Finding the strain along [110] under uniaxial stress that gives WO3 (P4/ncc) its target density

The question for WO3 (P4/ncc) is at which strain along [110] under uniaxial stress its density reaches 7.343 g/cm³, within 0.020 g/cm³. We answer it with r2SCAN calculations in the unnamed code. The choice is restricted to the settings we can actually run, which are -3, -1.5, 0, +1.5 and +3 %.

We start at 0 % and get 7.110 g/cm³. So far the result is too low. We know that stretching a crystal usually lowers its density, so that points to -3 % as the next setting. It gives 7.343 g/cm³. That is inside the tolerance, so the search stops here after two runs.